Search among crystals that contain rubidium for a target band gap

Which of 13 crystals that contain rubidium has a band gap of 9.382 eV, within 0.300 eV? Candidates are run in turn with HSE06 in VASP 6.6.1. The geometries were taken from a previous relaxation with PBEsol.

Values of mean atomic mass, available for all candidates, are given in the following table.

```json
[
  {"candidate": "RbScS2 (R-3m)", "mean atomic mass (u)": 48.6},
  {"candidate": "RbKMnF4 (I4mm)", "mean atomic mass (u)": 36.5},
  {"candidate": "CsRbGe2Cl6 (Pm)", "mean atomic mass (u)": 57.6},
  {"candidate": "RbHfCu3Se4 (P-43m)", "mean atomic mass (u)": 85.6},
  {"candidate": "CsRbInAgI6 (F-43m)", "mean atomic mass (u)": 120.2},
  {"candidate": "RbNaO (P4/nmm)", "mean atomic mass (u)": 41.5},
  {"candidate": "RbLaO2 (R-3m)", "mean atomic mass (u)": 64.1},
  {"candidate": "RbBF4 (Cmcm)", "mean atomic mass (u)": 28.7},
  {"candidate": "RbHf2InO6 (P4/mmm)", "mean atomic mass (u)": 65.3},
  {"candidate": "Rb2NaAlF6 (Fm-3m)", "mean atomic mass (u)": 33.5},
  {"candidate": "RbYTeO (Pmm2)", "mean atomic mass (u)": 79.5},
  {"candidate": "Rb2NaScF6 (Fm-3m)", "mean atomic mass (u)": 35.3},
  {"candidate": "CsRbCl2 (P4/mmm)", "mean atomic mass (u)": 72.3}
]
```

For crystals that contain rubidium, earlier results link a higher mean atomic mass to a mostly smaller band gap. The next candidate is chosen on that basis.

Starting with CsRbCl2, the calculated band gap is 6.443 eV.

Since the result is below target, RbScS2 is chosen for its lower mean atomic mass of 48.6 u. It gives 2.752 eV.

RbScS2 deviates from the expected trend: its value moved away from the target. Mean atomic mass alone does not determine the outcome. Continuing. Since the result is below target, Rb2NaAlF6 is chosen for its lower mean atomic mass of 33.5 u. It gives 9.337 eV.

The value agrees with 9.382 eV within tolerance, which identifies this crystal as the one being searched for.